The task is to find, among 12 crystals that contain niobium, a crystal whose volume per atom is 13.04 Å³ to within 0.30 Å³. I run PBEsol calculations in CP2K 2026.2 for one candidate after another.

I do not need to calculate the mean atomic mass. It is known for all candidates and listed here.

```
candidate            mean atomic mass (u)
ZrNb2Mo3N6 (P3m1)                   54.08
ZrNb2Pb3O9 (Cm)                     69.51
Ta2NbAs2P (Pm)                     105.94
NbCr2WN2 (P4/nmm)                   68.13
Nb2PC (P6_3/mmc)                    57.20
Ba3SrNb2O9 (P-3m1)                  55.29
Hf3Nb2Se10 (I4/mmm)                100.73
NbBiO2 (R-3m)                       83.47
TaNbN2 (Imm2)                       75.47
SrCaNb2O6 (P4mm)                    40.95
TaNbCN (P3m1)                       74.97
NbCr2 (cubic Laves)                 65.63
```

Earlier results for crystals that contain niobium show that those with a higher mean atomic mass mostly have a larger volume per atom. I use this to guide my choice. My first calculation is for NbCr2, and it gives 13.57 Å³. To bring the value down, I go to a crystal with a lower mean atomic mass: Nb2PC (57.20 u). It gives 13.38 Å³. A linear estimate based on the last two results points to a mean atomic mass of about 42.11 u. With 40.95 u, SrCaNb2O6 is the closest candidate left. It gives 13.07 Å³. This crystal meets the requirement, so no further candidates need to be checked.